Which of 9 indium-doped crystals has a substitution energy of 0.963 eV, within 0.080 eV? To answer this, the substitution energy is computed for each candidate in turn, with PBE in the unnamed code. Values of change in volume per atom from earlier calculations are available for all candidates and are given below.

```
candidate   crystal structure                                                              defect  change in volume (%)
CdSO4                  Pmn2_1                                          In-doped, cell of 24 atoms                   2.7
ZrPdSn           half-Heusler                                          In-doped, cell of 24 atoms                   0.3
Ga6Sb2AsP3                 C2                                          In-doped, cell of 36 atoms                   1.2
ZnHg2Te3                   C2                                          In-doped, cell of 24 atoms                  -0.7
Mg2SnO4                  Imma                                          In-doped, cell of 28 atoms                   0.6
WSi2                   P6_222                                          In-doped, cell of 27 atoms                   2.6
Tl                        hcp  In-doped, −1% biaxial strain in the (0001) plane, cell of 36 atoms                  -0.1
Zn2SiGeAs4                I-4                                          In-doped, cell of 32 atoms                   2.0
CaHgGeSe3                 P-6                                          In-doped, cell of 36 atoms                  -0.7
```

In selecting candidates, use was made of the observation that indium-doped crystals with a larger change in volume per atom mostly have a higher substitution energy, according to earlier results.

For the first candidate, In-doped Mg2SnO4, the substitution energy comes out as 2.434 eV. This result is too high, so a crystal with a smaller change in volume per atom is taken next: In-doped ZnHg2Te3, with -0.7 %. It gives 0.219 eV. A straight line through the last two results puts the target at a change in volume per atom of about -0.3 %. Of the remaining candidates, In-doped Tl comes nearest, with -0.1 %, and gives 0.042 eV. The result for In-doped Tl moved away from the target, contrary to the rule of thumb, so the change in volume per atom does not alone determine the outcome. The search continues. To raise the result, a candidate with a larger change in volume per atom is selected: In-doped ZrPdSn (0.3 %), giving 0.982 eV. Its value lies within the tolerance, and it is thus the crystal sought.